# Screening crystals with the antifluorite structure for a chosen band gap

The search covers 8 crystals with the antifluorite structure, looking for a band gap of 4.98 eV within 0.20 eV. I calculated the band gap for one candidate at a time, with G0W0@PBE in VASP. For the crystal structures, a relaxation with another method, r2SCAN, was done first.

The table below gives the mean atomic mass of each candidate, which was known in advance.

```
candidate  mean atomic mass (u)
K2Te                         69
Mg2Sn                        56
K2S                          37
Li2O                         10
Mg2Ge                        40
Li2S                         15
K2Se                         52
Ca2Ge                        51
```

The choice is guided by earlier results for crystals with the antifluorite structure: in those, a higher mean atomic mass mostly came with a smaller band gap. I started with K2Te, which gives 3.62 eV. Since the value falls short, the next candidate is Mg2Sn, whose mean atomic mass of 56 u is lower. The result is 0.24 eV. Against expectation, the result for Mg2Sn is further from the target. The mean atomic mass is evidently not the whole story, so the search continues. Since the value falls short, the next candidate is Li2S, whose mean atomic mass of 15 u is lower. The result is 5.06 eV. That is close enough to 4.98 eV, so the search stops with this crystal.